# Dependence of the density of In2CO (P3m1) on the share of In replaced by Al

The question here is which share of In replaced by Al gives In2CO (P3m1) a density of 5.69 g/cm³, within 0.20 g/cm³. It is answered by a series of PBEsol calculations in the unnamed plane-wave code. Calculations are available only at the settings 0, 25, 50, 75 and 100 %.

The initial run is made at 100 % and gives 3.24 g/cm³.

The result of the first run, made at an end of the range, is too low. Only settings on one side are left, and 50 % comes next, giving 4.99 g/cm³.

The last two results, joined by a straight line, point to about 30 %. Since the nearest available setting is 25 %, the next run is made there. It gives 5.82 g/cm³.

This is close enough to the target of 5.69 g/cm³, and the search stops.